The question for CoSn2 (I4/mcm) is which biaxial strain in the (001) plane gives a maximum zone-centre phonon frequency without LO shift of 219.72 cm⁻¹ within 0.80 cm⁻¹. Runs with PBEsol in the unnamed plane-wave code settle it. The available runs cover -1.5, 0, +1.5 and +3 % and no other settings.

At 0 %, the first result is 230.52 cm⁻¹. This is too high, and one run does not show which way to go. A second run at +1.5 % gives 225.29 cm⁻¹.

From the last two runs, a linear estimate gives +3.1 %. At +3 %, the closest available setting, the result is 219.80 cm⁻¹. This is within the tolerance, so the search stops here.

All runs so far are collected below in the order they were carried out.

```
strain (%)	max. phonon at Γ, no LO shift (cm⁻¹)
0	230.52
1.5	225.29
3	219.80
```